Finding the pressure at which TiSn3Se6S2 (P3m1) reaches a chosen volume per atom

The aim here is to find the pressure at which the volume per atom of TiSn3Se6S2 (P3m1) reaches 21.918 Å³, within 0.090 Å³. This is done with calculations using LDA in SIESTA. No settings other than 0, 1.5, 3 and 4.5 GPa can be used in the calculations.

The search starts at 0 GPa, where the result is 23.221 Å³. The current result is too high. From physics it is known that pressure lowers the volume per atom. Following this, the next run used 3 GPa and gave 21.856 Å³. This is within the tolerance of the target, so the search ends here.